We wanted to find the share of Se replaced by S at which MgSe (wurtzite) had a lattice parameter c of 6.69 Å, give or take 0.02 Å. For that we ran PET-MAD-S 1.6 in UPET. Only the settings 0, 33.3, 50, 83.3 and 100 % are admissible for the calculations.

The first run, at 100 %, gave 6.47 Å.
That first run, at the outermost setting, gave a value that was too low. Nothing lay past it, so we went the other way to 50 %, and the result was 6.63 Å.
Joining the last two results with a straight line pointed to about 31 % for the target. The run at 33.3 %, the nearest available setting, gave 6.69 Å.
This result was close enough to the target of 6.69 Å, and the search ended after three runs.